Adjustment of biaxial strain in the (001) plane for a prescribed band gap of HfSiO4 (I4_1/amd)

For HfSiO4 (I4_1/amd), the biaxial strain in the (001) plane is to be found at which the band gap equals 6.884 eV to within 0.010 eV. The question is answered by calculations with HSE06, using VASP. All calculations were performed on structures previously relaxed with r2SCAN. No settings other than 0, +1, +2 and +3 % were considered in the calculations.

The first run, at 0 %, gives 7.158 eV. The extreme setting used first gave too high a value. Consequently, only the settings on one side were left to be tried, and the run with +1 % followed, yielding 7.070 eV.

The target is estimated at about +3.1 % by a straight line through the two latest runs. The nearest setting that can be used is +3 %, and it gives 6.881 eV. This value lies within the tolerance, so the search was concluded after three runs.

A complete record of the runs, arranged in the order in which they were made, is given in the table below.

```
strain (%),band gap (eV)
0,7.158
1,7.070
3,6.881
```